### Screening crystals that contain aluminium for a target maximum zone-centre phonon frequency without LO shift

Calculations with MACE-MPA-0+D3(BJ) in MACE 0.3.16, one candidate at a time, are used to find which of 11 crystals that contain aluminium has a maximum zone-centre phonon frequency without LO shift of 903 cm⁻¹, allowing 20 cm⁻¹.

What is known beforehand is the mean atomic mass of each crystal, listed in the table below.

| candidate | mean atomic mass (u) |
|---|---|
| ScAlO3 (Cm) | 24.0 |
| Al2TeSe (P-6m2) | 65.1 |
| ScAl5N6 (R32) | 22.0 |
| Sc2Al2InN5 (I4/mmm) | 32.9 |
| Al2TeSe (R3m) | 65.1 |
| Al4SbAsP2 (P-42m) | 45.8 |
| AlInO3 (R3c) | 38.0 |
| Al2B3PN4 (Imm2) | 17.3 |
| Li2LaAlO4 (C2/m) | 30.5 |
| LaLuAl2O6 (P-3m1) | 46.4 |
| AlGa2InS6 (Cm) | 47.4 |

The choice is guided by a trend seen in earlier results for crystals that contain aluminium: those with a higher mean atomic mass mostly have a lower maximum zone-centre phonon frequency without LO shift.

The calculation begins with AlGa2InS6 and returns 371 cm⁻¹.

That is too low, so the next candidate should have a lower mean atomic mass: Al2B3PN4, with 17.3 u. It gives 913 cm⁻¹.

The result sits close enough to the target to settle the matter, and the search ends with this crystal after two runs.